The task is to find, among 11 crystals of space group Cmmm, one with a density of 7.5 g/cm³, give or take 0.1 g/cm³. Each candidate is calculated in turn with MACE-MPA-0+D3(BJ) in MACE.

The mean atomic mass of each candidate is known in advance, as the table shows:

```
candidate   mean atomic mass (u)
Ba3ZrHf2O9                 66.95
ZrTi3O8                    30.23
Ba2SrHf3O9                 69.45
Y3InN4                     54.70
HfGeO4                     52.52
Ba2SrZr3O9                 52.00
TaAl3O7                    33.99
Y2AlGaN4                   41.32
HfSnO4                     60.20
HfSiO4                     45.10
ScAuF4                     52.99
```

Past calculations on crystals of space group Cmmm point to a trend. A higher mean atomic mass mostly comes with a higher density. This guides the choice of candidates. The search opens with Y2AlGaN4. Its density is 5.5 g/cm³. The result is too low. The next pick is Y3InN4, with a higher mean atomic mass of 54.70 u. It returns 6.5 g/cm³. The last two results define a straight line. It reaches the target at a mean atomic mass of roughly 68.08 u. Ba3ZrHf2O9, at 66.95 u, is the nearest candidate left, and it gives 7.5 g/cm³. It lies within the tolerance, so this is the crystal that was sought. The search took three runs.